The task here is to find the biaxial strain in the (001) plane that brings the density of Zr3HfO8 (Pmm2) to 6.652 g/cm³, with a tolerance of 0.020 g/cm³. The answer comes from calculations with PBE using VASP. Calculations are available only at the following settings: 0, +1, +2 and +3 %.

At 0 %, the first calculation gives 7.001 g/cm³. The value so far is too high. Since stretching a crystal usually lowers its density, the next setting should lie on the side this indicates, so we try +1 %. It gives 6.885 g/cm³.

From a straight line through the two most recent results, the target lies at about +3.0 %. So the next run is at +3 %, the nearest available setting. It gives 6.662 g/cm³. The result lies within the tolerance, so no further runs are needed.